The mean nearest-neighbour distance of AlIn3Cu4O8 (C2/m) should come to 1.935 Å, within 0.001 Å. The biaxial strain in the (001) plane that achieves this is sought with SevenNet-l3i5 in SevenNet 0.13.0. The available settings are -1.5, -0.75, 0, +0.75 and +1.5 %, and nothing in between can be run.

Run one: 0 %, giving 1.920 Å. The value so far is too low. Since stretching a crystal usually moves its atoms apart, the next setting is +1.5 %. It gives 1.935 Å. That meets the target: +1.5 %, with 1.935 Å, after two runs.